**Which strain along [010] under uniaxial stress sets the volume per atom of Mg2AsO5 (Pnnm) to a given value**

Target: volume per atom of Mg2AsO5 (Pnnm) equal to 13.17 Å³ within 0.01 Å³, varying strain along [010] under uniaxial stress. Method PBEsol, code VASP 6.6.1. The setting can only take the values -3, -2, -1 and 0 %.

A first run at 0 % yields 13.24 Å³.

The last value is too high, and stretching a crystal usually gives it more volume. The next setting is therefore -2 %, with a result of 13.11 Å³.

Fitting a line through the last two results puts the target near -1.1 %. I ran the nearest setting, -1 %: 13.17 Å³.

The target was 13.17 Å³, and this result is within the tolerance, which ends the search.